Our aim was to tune the pressure until the mean nearest-neighbour distance of Ir (fcc) came within 0.001 Å of 2.721 Å. All runs were done in CP2K with optB88-vdW. The runs were limited to 0, 2.5, 5 and 7.5 GPa, so no other settings were available to us.

At 2.5 GPa, the result is 2.733 Å. Our current value is too high. From physics we expect that pressure usually brings the atoms closer together. Following that, we chose 7.5 GPa, and it gave 2.721 Å. We stopped here, since this result is within the tolerance. In total the search took two runs.